Among 15 crystals that contain tin, a crystal with a formation energy of -0.21 eV/atom, within 0.04 eV/atom, is sought. The candidates are calculated individually with PBE+D3(BJ) in the unnamed plane-wave code. Previous calculations give the following mean nearest-neighbour distances for the candidates.

| candidate | structure | mean nearest-neighbour distance (Å) |
|---|---|---|
| Hf3SnSe8 | P-3m1 | 2.6798 |
| ZnSnO2 | P4/nmm | 2.0743 |
| TaSn2Se3S3 | Cm | 2.5657 |
| PtSnS4 | P-3m1 | 2.4865 |
| VSnSe4 | P-3m1 | 2.6120 |
| TaSnTe4 | P2/m | 2.8185 |
| Ti3Si4SnS16 | I-4m2 | 2.2226 |
| ZrSn3S8 | P-3m1 | 2.5783 |
| SnO | P4/nmm | 2.2412 |
| GeSnSe3S | Cm | 2.5445 |
| Sn4Te3Se2S3 | Pm | 2.7348 |
| Sn3Se4S2 | C2/m | 2.6487 |
| TiSnSe3S | Pm | 2.5426 |
| Mg3Sn5O8 | P4mm | 2.1355 |
| SnO2 | I-42d | 1.9671 |

In earlier results for crystals that contain tin, the mean nearest-neighbour distance and the formation energy mostly rise together, so that a larger mean nearest-neighbour distance tends to accompany a higher formation energy. This informs the choice of candidate.

PtSnS4 is calculated first. Its formation energy is -0.50 eV/atom. The result is too low, so a crystal with a larger mean nearest-neighbour distance is taken next: Sn3Se4S2, with a mean nearest-neighbour distance of 2.6487 Å. It gives -0.43 eV/atom. The value lies below the target. Moving to a larger mean nearest-neighbour distance, the next choice is TaSnTe4 (mean nearest-neighbour distance: 2.8185 Å), with the result -0.21 eV/atom. This crystal therefore meets the requirement, and the search concludes after three runs.